Which of 14 crystals of space group C2/m has a mean nearest-neighbour distance of 2.10 Å, within 0.03 Å? I calculated the mean nearest-neighbour distance with PBEsol in VASP, one candidate at a time. I already had the mean atomic mass for each candidate, as given below.

```
candidate,mean atomic mass (u)
Mn3CoNi2Pt2,91.4
In4GeO8,50.8
Si5C,25.4
Ta5MoC6,89.4
Li2VO2,19.4
La5YTa2O14,62.2
CdHg2C3N6,52.8
MnIr,123.6
Cs3Mg3Br7Cl2,73.5
HfGe3O8,43.7
V5SnN6,38.1
Ti5MoN6,34.9
Zr6P5C,59.5
YGaInP3,61.1
```

I relied on a trend seen in earlier results for crystals of space group C2/m: where the mean atomic mass is higher, the mean nearest-neighbour distance is mostly larger as well.

For the first candidate, YGaInP3, the mean nearest-neighbour distance is 2.63 Å. That is too high, so I turned next to a crystal with a lower mean atomic mass: Li2VO2, whose mean atomic mass is 19.4 u. It gives 1.91 Å. A straight line through the last two results puts the target at a mean atomic mass of about 30.4 u. Of the remaining candidates, Ti5MoN6 comes nearest, at 34.9 u. It gives 2.09 Å. I therefore take this crystal as the answer to the search, after three runs in total.